Among 12 crystals of two elements, one with a volume per atom of 17.105 Å³ is sought, within 0.700 Å³. The candidates are calculated one by one with SevenNet-0+D3(BJ) in SevenNet 0.13.0.

The table below gives the known mean atomic mass of every candidate.

\begin{tabular}{lrr}
\hline
candidate & structure & mean atomic mass (u) \\
\hline
InS & C2/m & 73.44 \\
TiO2 & C2/m & 26.62 \\
AlSb & zinc blende & 74.37 \\
CsI & rock salt & 129.91 \\
GaTe & C2/m & 98.66 \\
Sb2S3 & Pnma & 67.94 \\
CdS & rock salt & 72.23 \\
ZnO & R3m & 40.69 \\
Sn3N4 & P6\_3/m & 58.88 \\
ZrO2 & I4\_1/amd & 41.07 \\
TeO2 & Pbca & 53.20 \\
SnS2 & R-3m & 60.94 \\
\hline
\end{tabular}

Earlier results for crystals of two elements show a trend. Those with a higher mean atomic mass mostly have a larger volume per atom. This trend guides the choice of candidates.

The first candidate is ZrO2. Its volume per atom comes out as 14.718 Å³. The last result is too low. A higher mean atomic mass should help, so TeO2 (53.20 u) is calculated. It gives 14.741 Å³. The value is too low. The next crystal, Sn3N4, has a higher mean atomic mass of 58.88 u. The result is 17.033 Å³. This crystal meets the target. No further candidates were checked.